Using SevenNet and SevenNet-l3i5, we search for the biaxial strain in the (100) plane at which ReW (Cmmm) reaches a strain normal to the plane of 1.439 % within 0.300 %. Calculations are available only at the following settings: -2, -1, +1 and +2 %.

To start, we try +2 %, which gives -2.934 %. Physics tells us that a crystal that is stretched in a plane usually gets thinner across it. With the current value too low, the search moves to +1 %, which gives -1.507 %.

From a linear estimate based on the last two results, the target lies near -1.1 %. At -1 %, the closest setting, the result is 1.608 %. That value lies close enough to the target of 1.439 %, and the search stops after three runs.

Gathered in one place, the runs of this exercise are listed below in the sequence in which they were made.

| strain (%) | normal strain (%) |
|---|---|
| 2 | -2.934 |
| 1 | -1.507 |
| -1 | 1.608 |